Among 13 crystals that contain bismuth, one with a formation energy of -1.485 eV/atom is wanted. Results within 0.080 eV/atom count as a match. The formation energy comes from PBEsol calculations in VASP, done for one candidate after another.

We begin with known values. The following table gives the volume per atom of each candidate from earlier calculations.

| candidate | structure | volume per atom (Å³) |
|---|---|---|
| LiBiBr6 | R-3 | 28.395 |
| TlBiI4 | Cmmm | 46.035 |
| Sr2MnBiO6 | Fm-3m | 13.112 |
| SnBi2Te4 | I-4m2 | 34.172 |
| AuBi | P4/mmm | 22.953 |
| NiBiO3 | R3c | 11.101 |
| LaBi3O8 | Cm | 14.860 |
| Sc2NiBiO6 | R3 | 11.635 |
| Bi4NClO4 | C2/m | 17.528 |
| Ta2PbBi2O9 | I4/mmm | 13.439 |
| RbBiTe2 | R-3m | 37.805 |
| Al2Ga5BiO12 | R3 | 10.130 |
| YPtBi | half-Heusler | 24.491 |

The choice of candidate follows earlier results. For crystals that contain bismuth, the volume per atom and the formation energy mostly rise together.

I started with Al2Ga5BiO12. The calculation gives -2.088 eV/atom. The value lies below the target. A crystal with a larger volume per atom is therefore next. This is Bi4NClO4, at 17.528 Å³. The result is -0.847 eV/atom. A linear estimate from the last two results gives a volume per atom of about 13.725 Å³. The closest remaining candidate is Ta2PbBi2O9, at 13.439 Å³. Its result is -2.142 eV/atom. Following a linear estimate, the target should lie at a volume per atom of about 15.513 Å³. No remaining crystal is closer to this than LaBi3O8, at 14.860 Å³. Its result is -1.541 eV/atom. The target of -1.485 eV/atom is met within the tolerance. The search over crystals took four runs.